Question: at which biaxial strain in the (10-10) plane does the in-plane stress of SiC (wurtzite) reach −8.786 GPa, within 0.800 GPa? Calculations with PBEsol in CP2K 2026.2 answer it. Runs are available only at -1.5, -0.75, +0.75 and +1.5 %.

The first run is at −0.75 %. It gives −4.199 GPa. The value is too high, and more stretching needs more tensile stress. So −1.5 % comes next. It gives −8.594 GPa. This is within the tolerance. The search ends.